# Progress on adjusting biaxial strain in the (0001) plane to bring the mean nearest-neighbour distance of AlGa2InO6 (R3) to a target value

We want to find the biaxial strain in the (0001) plane at which the mean nearest-neighbour distance of AlGa2InO6 (R3) comes to 1.9498 Å, to within 0.0010 Å, using PBE calculations in Quantum ESPRESSO. We can run the calculation at -1.5, -1, -0.5 and 0 %, but not at settings between these values.

Our first calculation was done at 0 %. It gives 1.9520 Å.

Our current value was too high. Physics helps here: stretching a crystal usually moves its atoms apart. That fixes the side of the next setting, -0.5 %, and the run there gave 1.9468 Å.

We stopped here with no setting inside the tolerance. The results for -0.5 % and 0 %, two neighbouring settings, lie on either side of 1.9498 Å. The closest is 0 % with 1.9520 Å, and a straight line between the two points reaches the target near -0.21 %.